The question was at which biaxial strain in the (0001) plane NaLiNb2O6 (R3) would have a volume per atom of 10.99 Å³, to within 0.03 Å³. Calculations with PBEsol in VASP were used to answer it. We were able to run the calculations at -3.6, -2.4, -1.2 and 0 % and at no other settings.

The first run, at 0 %, gave 11.34 Å³.

At this point the value was too high. From physics, stretching a crystal usually gives it more volume. Following this, −2.4 % was run next and gave 10.98 Å³. This was within the tolerance of the target, so the search ended.